This section searches 12 crystals of space group P4mm that contain phosphorus for a crystal with an elastic constant C12 of 89.3 GPa, allowing a deviation of 3.0 GPa. Calculations with MACE-MPA-0 in MACE 0.3.16 are carried out for one candidate after another.

Earlier calculations give the formation energy of each candidate, as listed in the following table.

| candidate | formation energy (eV/atom) |
|---|---|
| Ta4PBr | -0.30 |
| LaB5P | -0.39 |
| K2Ca2AsP | -0.83 |
| NaLiFe2P2 | -0.57 |
| KTi2PC | -0.43 |
| BaNi2AsP | -0.65 |
| Th2PIO2 | -2.59 |
| Li2Fe2AsP | -0.54 |
| Ba2ZrHfP4 | -1.04 |
| Sr2SnBiP2 | -0.71 |
| BaPd2SbP | -0.76 |
| Cu4AsP | 0.02 |

In earlier results for crystals of space group P4mm that contain phosphorus, those with a higher formation energy mostly had a higher elastic constant C12. The search relies on this trend when choosing candidates.

The calculation for KTi2PC, the first candidate, gives 66.6 GPa.

Since the result is below the target, a crystal with a higher formation energy is chosen next. This is Cu4AsP, whose formation energy is 0.02 eV/atom, and its result is 87.3 GPa.

This is close enough to the target of 89.3 GPa, and the search among the crystals ends here.